Finding the strain along [001] under uniaxial stress that gives HfC (zinc blende) a chosen minimum direct gap

For HfC (zinc blende), I searched for the strain along [001] under uniaxial stress that gives a minimum direct gap of 0.293 eV within 0.004 eV, using calculations with PBE in GPAW. My calculations are limited to the settings -1.5, 0, +1.5 and +3 %.

The first calculation was at +1.5 %, and the result was 0.283 eV. Since the result was too low and a single run did not show the direction, I ran a second calculation at 0 %, which gave 0.296 eV. Because this result is within the tolerance of the target, I did not need any further runs.